**Finding a target effective electron mass among crystals of space group Cm**

The goal is an effective electron mass of 0.687 mₑ, within 0.020 mₑ. The candidates are 9 crystals of space group Cm. We calculate them one after the other with PBE+D3(BJ), using SIESTA. We already know the band gap of every candidate from earlier calculations:

| candidate | band gap (eV) |
|---|---|
| MgZn7O8 | 1.213 |
| AlGa7SbP7 | 0.429 |
| Si2Se3S | 1.832 |
| Al3Ga2InSe4S2 | 1.248 |
| Sn5Se7S3 | 0.601 |
| Ga3InO6 | 1.532 |
| Al2Ga2As3P | 1.099 |
| Ga5InAs5P | 0.317 |
| Ga7SbAs2P4 | 0.724 |

Among crystals of space group Cm, the effective electron mass is mostly larger where the band gap is larger. This is known from earlier results. We choose candidates with it in mind.

Candidate 1 is Al2Ga2As3P. We get an effective electron mass of 0.091 mₑ.

The result is too low, so we go to a larger band gap. The next candidate is Si2Se3S (band gap 1.832 eV). We get 0.689 mₑ.

This value is close enough to 0.687 mₑ. We have found our crystal.